Calculations with PBEsol in VASP 6.6.1 are used to find the pressure at which the volume per atom of CoNi2S4 (spinel) comes to 14.13 Å³, allowing a deviation of 0.05 Å³. Only the settings 0, 4, 8 and 12 GPa are accessible to calculation.

A first calculation at 8 GPa yields 13.41 Å³. At this stage the result is too low. It is known that pressure lowers the volume per atom, and the search therefore moves to 0 GPa, where the value is 14.10 Å³. It agrees with the target of 14.13 Å³ within the tolerance, which concludes the search.